Determination of the biaxial strain in the (001) plane that yields a target strain normal to the plane in VMnO4 (Cmmm)

Calculations with PET-OMat-S in UPET are used to find the biaxial strain in the (001) plane at which the strain normal to the plane of VMnO4 (Cmmm) is −0.8 %, within 0.2 %. Within the present scheme, calculations are possible exclusively at -2, -1, +1 and +2 %.

Starting at +2 %, the calculation returns −1.6 %.

The current value is too low. It is known that a crystal that is stretched in a plane usually gets thinner across it. The search therefore moves to −1 %, which yields 0.8 %.

From a linear estimate based on the last two runs, the target lies at about +1.0 %. The next run is therefore made at +1 %, the nearest available setting, and gives −0.8 %.

The target, −0.8 %, is thus reached within the tolerance after three runs.